**Selecting films with (110) faces by surface energy**

Among 15 films with (110) faces, one with a surface energy of 0.266 J/m² within 0.060 J/m² is sought. PET-OMat-S+D3(BJ) calculations in UPET 0.3.1 treat one candidate at a time. The table lists the mean nearest-neighbour distance of every candidate, taken from earlier calculations.

<table>
<tr><th>candidate</th><th>crystal structure</th><th>film</th><th>mean nearest-neighbour distance (Å)</th></tr>
<tr><td>RbBr(110)</td><td>CsCl type</td><td>14.4 Å</td><td>3.5469</td></tr>
<tr><td>GaN(110)</td><td>zinc blende</td><td>8.0 Å</td><td>1.9139</td></tr>
<tr><td>TiSnS4(110)</td><td>Imma</td><td>7.5 Å</td><td>2.3956</td></tr>
<tr><td>HgTe(110)</td><td>zinc blende</td><td>4.7 Å</td><td>2.7722</td></tr>
<tr><td>LuPO4(110)</td><td>I4_1/amd</td><td>7.2 Å</td><td>1.6642</td></tr>
<tr><td>AlCuTe2(110)</td><td>I-42d</td><td>6.4 Å</td><td>2.5631</td></tr>
<tr><td>TiO2(110)</td><td>I4_1/amd</td><td>4.0 Å</td><td>1.8366</td></tr>
<tr><td>SiO2(110)</td><td>rutile</td><td>14.8 Å</td><td>1.7449</td></tr>
<tr><td>InAgSe2(110)</td><td>I-42d</td><td>8.6 Å</td><td>2.5777</td></tr>
<tr><td>CsTlICl(110)</td><td>P4mm</td><td>6.8 Å</td><td>3.1317</td></tr>
<tr><td>HfSiO4(110)</td><td>I4_1/amd</td><td>11.7 Å</td><td>1.7197</td></tr>
<tr><td>In2AsP(110)</td><td>I-42d</td><td>4.3 Å</td><td>2.5452</td></tr>
<tr><td>Sc4InN5(110)</td><td>I4/mmm</td><td>4.6 Å</td><td>2.1562</td></tr>
<tr><td>In2GeTe(110)</td><td>I-42d</td><td>4.5 Å</td><td>2.7173</td></tr>
<tr><td>Mg2CdO3(110)</td><td>I4/mmm</td><td>4.4 Å</td><td>2.1218</td></tr>
</table>

In earlier results for films with (110) faces, those whose mean nearest-neighbour distance is larger mostly have a lower surface energy. The selection follows this rule, restricted to films with (110) faces. The first candidate is CsTlICl(110), with a surface energy of 0.135 J/m². Below target, so a smaller mean nearest-neighbour distance is needed. HgTe(110), at 2.7722 Å, gives 0.233 J/m². This crystal is the one that was looked for. No further candidates are checked.